Finding a crystal with a given density among crystals of two elements

Among 12 crystals of two elements, we looked for a crystal whose density came to 13.6 g/cm³, to within 0.3 g/cm³, running PBE in VASP for one candidate at a time. What we knew going in was the mean atomic mass of each candidate, shown below.

```
candidate	mean atomic mass (u)
W3H8 (Cmmm)	50.87
In2Pd (R3m)	112.02
WSe3 (P-42_1m)	105.19
ErZn5 (P6/mmm)	82.36
VSi2 (Fddd)	35.70
SiC (zinc blende)	20.05
LiF (wurtzite)	12.97
Al9Ru2 (P2_1/c)	40.45
NbW (Cmme)	138.37
Ge5Sn (Imm2)	80.31
Ni3Pd (R-3m)	70.62
CuRh (Cmmm)	83.23
```

For crystals of two elements, earlier results suggested that when the mean atomic mass was higher, the density was mostly higher too. That steered the choice.

1. Our first calculation was for Ni3Pd and gave a density of 9.6 g/cm³.
2. To bring the value up, the next pick had a higher mean atomic mass. It was In2Pd, whose mean atomic mass was 112.02 u, and the result was 8.6 g/cm³.
3. This time the rule of thumb failed. In2Pd took us further from the target, so the mean atomic mass was not all that counted. We kept going. With the result below the target, we chose NbW, which had a higher mean atomic mass at 138.37 u, and got 13.5 g/cm³.

So this crystal was the one, and the search ended.